**Locating the pressure at which H4CSN2 (Pnma) attains a given lattice parameter c**

We sought the pressure at which the lattice parameter c of H4CSN2 (Pnma) reaches 5.272 Å to within 0.010 Å, using PET-OMat-S+D3(BJ) calculations in UPET 0.3.1. Runs are available at 0, 2, 4, 6 and 8 GPa and at no other settings.

The first run was performed at 8 GPa and gave 5.056 Å. It is known that pressure usually shortens the lattice parameters. With the current value too low, the search moved to 4 GPa, where the result was 5.149 Å.

From a linear estimate through the last two runs, the target should be reached at roughly -1.3 GPa. At 0 GPa, the closest accessible setting, the value was 5.266 Å. With this value inside the tolerance, the search was concluded.